Locating the wanted formation energy among crystals of space group R3

Which of 13 crystals of space group R3 has a formation energy of −1.1808 eV/atom, within 0.1000 eV/atom? Candidates are calculated one at a time with PBE in CP2K 2026.2.

From earlier calculations, the candidates have the following values of volume per atom:

| candidate | volume per atom (Å³) |
|---|---|
| Al3InO6 | 9.781 |
| La3ScO6 | 16.101 |
| Os4GeSn3 | 17.486 |
| GaInBi2O6 | 14.489 |
| ZnSiBi2O6 | 12.150 |
| YGaIn2O6 | 12.834 |
| MgZnSiSnO6 | 10.774 |
| Co3IrSi4 | 11.593 |
| Pd4Te3S5 | 20.494 |
| K6NbVSe8 | 33.343 |
| ScAlGaInO6 | 10.972 |
| Sc2AlInO6 | 11.344 |
| ScGa3O6 | 10.625 |

In earlier results on crystals of space group R3, volumes per atom and formation energies mostly rise together, a larger volume per atom going with a higher formation energy. The search relies on this.

Starting with ZnSiBi2O6, the result is −1.5699 eV/atom. Since the value is too low, the next candidate is GaInBi2O6, whose volume per atom is larger (14.489 Å³). Result: −1.2011 eV/atom. The crystal therefore meets the target −1.1808 eV/atom, which completes the search.